This search covers 11 films that contain tin. The target surface energy is 1.353 J/m², with a tolerance of 0.070 J/m². One candidate at a time is calculated with PET-MAD-S 1.6+D3(BJ), using UPET. The mean nearest-neighbour distance of every candidate is known from earlier calculations. It is shown below.

```
candidate,crystal structure,film,mean nearest-neighbour distance (Å)
SnO2(001),rutile,8.0 Å,2.00
Zr2AuIrSn2(11-20),R3m,4.5 Å,2.64
Cs2SnI6(111),Fm-3m,20.0 Å,3.13
CdSnAs2(110),I-42d,8.7 Å,2.59
GeSnO4(100),Cmmm,9.7 Å,1.90
ZnSnAsP(010),Cc,4.1 Å,2.39
CsRbSnF6(11-20),P3m1,9.3 Å,2.17
Cs2SnBr6(111),Fm-3m,18.7 Å,2.88
Mg2SiSnN4(100),I-4,4.7 Å,1.89
NaSnN(11-20),P6_3mc,6.6 Å,2.14
MoSn2(0001),P6_222,9.9 Å,2.80
```

For films that contain tin, earlier results link mean nearest-neighbour distance and surface energy. When the mean nearest-neighbour distance is larger, the surface energy is mostly lower. This guides the search.

First, Zr2AuIrSn2(11-20) is calculated. Its surface energy is 1.839 J/m². The result is too high. The search moves to a larger mean nearest-neighbour distance. The next candidate is Cs2SnBr6(111), at 2.88 Å. It yields 0.155 J/m². A linear estimate from the last two results points to a mean nearest-neighbour distance of about 2.71 Å. The closest remaining candidate is MoSn2(0001), with 2.80 Å. Its result is 1.391 J/m². This is within the tolerance of the target. This crystal is the one we were looking for.